**Screening crystals of space group Cm by effective hole mass**

An effective hole mass of 0.58 mₑ, within 0.06 mₑ, is wanted from one of 10 crystals of space group Cm. Calculations with PBE in VASP 6.6.1 test the candidates one after another. The band gap of every candidate is known from earlier calculations. The table lists them.

| candidate | band gap (eV) |
|---|---|
| ScIn5N6 | 0.38 |
| SrCaSnPbO6 | 0.95 |
| Sc4AlInSb6 | 0.89 |
| Sc4AlInN6 | 0.79 |
| Ga2B2PN3 | 1.05 |
| Si3Ge2 | 0.50 |
| YSc3ZrHfO10 | 4.44 |
| MnZnCd2Te4 | 0.59 |
| Al2In2BP5 | 0.76 |
| Mg3Hg3SeS5 | 0.66 |

For crystals of space group Cm, earlier results show that a larger band gap mostly goes with a larger effective hole mass. This guides the choice.

The first candidate is ScIn5N6. Its effective hole mass comes out as 0.23 mₑ.

The result falls short of the target, so a larger band gap is needed. Ga2B2PN3 has 1.05 eV and gives 0.45 mₑ.

That is too low. So we take a crystal with a larger band gap: YSc3ZrHfO10, at 4.44 eV. It gives 1.74 mₑ.

No crystal was found. Judging by the results and the search rule, the wanted band gap lies between 1.05 eV and 4.44 eV. Every untried candidate falls outside this window. The nearest value came from Ga2B2PN3, with 0.45 mₑ.